The task is to set the shear strain between [010] and [100] so that the mean nearest-neighbour distance of ZrPtGe2 (Pmn2_1) is 2.542 Å, give or take 0.002 Å. We use PET-OMAD-S calculations in UPET 0.3.1. Only the following settings are possible for the runs: 0, +1.5, +3 and +4.5 %.

The first result, at +3 %, is 2.556 Å. This is above the target. We cannot yet tell which way to move. A second run at +1.5 % gives 2.569 Å. From the last two runs, a straight line puts the target near +4.6 %. We use +4.5 %, which is nearest. This gives 2.543 Å. So the target of 2.542 Å is met within the tolerance. It took three runs.